Which of 12 crystals of space group Cmcm has a Debye temperature of 247 K, to within 10 K? The Debye temperature is calculated with PBEsol in GPAW, one candidate at a time. Values of mean nearest-neighbour distance for the candidates come from earlier calculations and are given below.

| candidate | mean nearest-neighbour distance (Å) |
|---|---|
| MgZnHF3 | 1.86 |
| Si | 2.34 |
| CuAgS | 2.30 |
| CsSrCl3 | 2.97 |
| K2NiAs2 | 2.71 |
| K2AuAs | 2.92 |
| SnSbClO2 | 2.38 |
| LiAgS | 2.39 |
| BiCN2F | 1.68 |
| Al3Sb2As | 2.69 |
| MgTeO4 | 1.86 |
| K2AgAs | 2.95 |

Among crystals of space group Cmcm, a larger mean nearest-neighbour distance has mostly gone with a lower Debye temperature in earlier results. The search uses this as a guide, within crystals of space group Cmcm.

The first candidate is BiCN2F, with a Debye temperature of 346 K.

That is too high, so next comes a crystal with a larger mean nearest-neighbour distance: MgZnHF3, at 1.86 Å. It gives 478 K.

Against the rule of thumb, MgZnHF3 ends up further from the target. Clearly mean nearest-neighbour distance is not the only factor. The search goes on. Since the value is too high, Al3Sb2As is chosen for its larger mean nearest-neighbour distance of 2.69 Å. Its result is 253 K.

Having found the crystal that meets the target, the search stops after three runs.